At which share of In replaced by Ge does the lattice parameter c of In2AsP (P3m1) reach 6.977 Å, within 0.010 Å? Calculations with MACE-MPA-0+D3(BJ) in MACE 0.3.16 answer this. The available settings are limited to 0, 5.56, 12.5 and 25 %.

The run at 25 % comes first and gives 6.707 Å. An end-of-range setting was used first. Its value was too low, and only one direction was left open. The next run, at 12.5 %, gave 6.883 Å.

A linear estimate points to roughly 5.8 %, so the next run is at the nearest setting, 5.56 %. It gives 6.937 Å. A linear estimate from the last two results puts the target near 0.4 %. The closest setting is 0 %, which gives 6.972 Å. This is within the tolerance. The search ends after four runs.